## A scan over the biaxial strain in the (001) plane to reach a wanted maximum zone-centre phonon frequency without LO shift for CoSi (P2_13)

The question here is at which biaxial strain in the (001) plane the maximum zone-centre phonon frequency without LO shift of CoSi (P2_13) reaches 423.7 cm⁻¹, within 0.9 cm⁻¹. We answer it with PET-OMat-S calculations in UPET 0.3.1. Runs can be done at -1, -0.5, 0, +0.5 and +1 %, but not at any setting in between or beyond.

At +1 %, the first result is 421.6 cm⁻¹. The value from the first run, taken at one end of the settings, is too low. Settings on one side are all that is left to try. Next comes 0 %, giving 426.7 cm⁻¹. A linear estimate from the last two runs points to about +0.59 %. We use +0.5 %, the nearest setting we can run, and obtain 423.9 cm⁻¹. This lies within the tolerance, and we stop here after three runs.

All runs from this study are collected in the following table, from first to last.

```
strain (%),"max. phonon at Γ, no LO shift (cm⁻¹)"
1,421.6
0,426.7
0.5,423.9
```